The minimum direct gap of WMoS4 (single layer) was to be brought to 3.02 eV, within 0.01 eV, by choosing the biaxial strain in its plane. Each run used PBE0@PBE in GPAW. All structures were taken from prior relaxations with r2SCAN. Runs were possible only at -1, -0.5, 0, +0.5 and +1 %.

The first run, at +1 %, gave 2.86 eV. An initial value below the target, obtained at the limit of the range, left settings on only one side to try. Next was 0 %: 2.99 eV.

The value approached the target without reaching it, so −0.5 % was tried next. It returned 3.06 eV. No available setting satisfied the tolerance. The two neighbouring runs, −0.5 % and 0 %, enclosed 3.02 eV between them. The nearer result belonged to 0 % (2.99 eV), and linear interpolation indicated about −0.21 %.

The table below records every run from this study in the order it was carried out.

```
strain (%)	minimum direct gap (eV)
1	2.86
0	2.99
-0.5	3.06
```